This section follows a search among 10 crystals that contain oxygen for a band gap of 4.645 eV, within 0.200 eV, in which the candidates are calculated one at a time with PBE+D3 in GPAW 26.7.0. It should be said that the structures were not relaxed in these calculations but had been relaxed beforehand with PBEsol. Each candidate's mean atomic mass is known beforehand, as the following table shows.

| candidate | structure | mean atomic mass (u) |
|---|---|---|
| BeO | P4_2/mnm | 13 |
| Mg2ZnHgO4 | P4mm | 47 |
| Ga2SiGeO7 | Cm | 32 |
| GeO2 | P3_221 | 35 |
| MgZnGa4O8 | F-43m | 35 |
| Lu2O3 | P-3m1 | 80 |
| TlAsO4 | I-4 | 57 |
| SiO2 | Ima2 | 20 |
| Si2GeO6 | C222 | 25 |
| Si2SnO6 | C222 | 30 |

Earlier results for crystals that contain oxygen show that those with a higher mean atomic mass mostly have a smaller band gap. This guides the choice among the candidates.

For the first candidate, GeO2, the band gap is found to be 3.440 eV. Since the result falls short of the target, we turn to a lower mean atomic mass and take Si2GeO6, with 25 u, which gives 4.676 eV. That agrees with 4.645 eV within the tolerance, so this crystal is the one we were looking for.